For LuYSe2F2 (R-3m), we search for the biaxial strain in the (0001) plane that gives a strain normal to the plane of -0.718 % within 0.070 %, calculating each setting with PBEsol in SIESTA. Keep in mind that calculations are available only at -1.6, -0.8, +0.8 and +1.6 %, so the answer has to be one of these settings.

At -1.6 %, the first calculation yields 0.709 %. So far the result is too high. Recall that a crystal that is stretched in a plane usually gets thinner across it. Following that, we try +0.8 % next and obtain -0.359 %. The linear estimate through the last two runs is about +1.61 %. At +1.6 %, the nearest setting available, the result is -0.731 %. This is within the tolerance, so the search stops here.